This section looks for the pressure at which the mean nearest-neighbour distance of Cd2Bi (P6_3/mmc) is 3.071 Å, within 0.004 Å. All runs use PBE in the unnamed plane-wave code. Calculations can be carried out only at the following settings: 0, 1.5, 3 and 6 GPa.

The search starts at 0 GPa, which gives 3.107 Å. At this stage the value is too high. Given that pressure usually brings the atoms closer together, 1.5 GPa is the setting to try next, and it gives 3.088 Å. A straight line through the last two runs reaches the target at about 2.8 GPa. The nearest available setting is 3 GPa, which gives 3.069 Å. Here the result falls within the tolerance, which concludes the search.